**Pressure of MoTe2 (P6_3/mmc) as a function of uniaxial strain along z**

We look for the uniaxial strain along z at which MoTe2 (P6_3/mmc) has a pressure of -0.33 GPa, within 0.04 GPa. The runs use PBEsol in the unnamed plane-wave code. Only the following settings are available for calculation: +0.6, +1.2, +1.8, +2.4 and +3 %.

At +2.4 %, the first run yields -1.01 GPa. The current result is too low. It is known that stretching a crystal lowers the pressure in it. The search therefore moves to +1.8 %, which yields -0.80 GPa. The linear estimate from the last two runs is about +0.46 %. The next run is at the nearest setting, +0.6 %, and gives -0.30 GPa. The tolerance is met, so no further run is needed.